# Share of Mg replaced by Zn needed to reach a target volume per atom in Mg2GeO4 (spinel)

The task is to find the share of Mg replaced by Zn at which Mg2GeO4 (spinel) has a volume per atom of 10.311 Å³, to within 0.020 Å³. The calculations use PBEsol in VASP. For this question, results exist at 0, 25, 50, 75 and 100 % only.

A first calculation at 50 % yields 10.226 Å³. The value is below the target. One run alone does not show the direction, so we try 100 % next and obtain 10.378 Å³.

A straight line through the last two runs reaches the target at about 78 %. The nearest available setting is 75 %, which gives 10.303 Å³. Since this lies within the tolerance, the search is finished.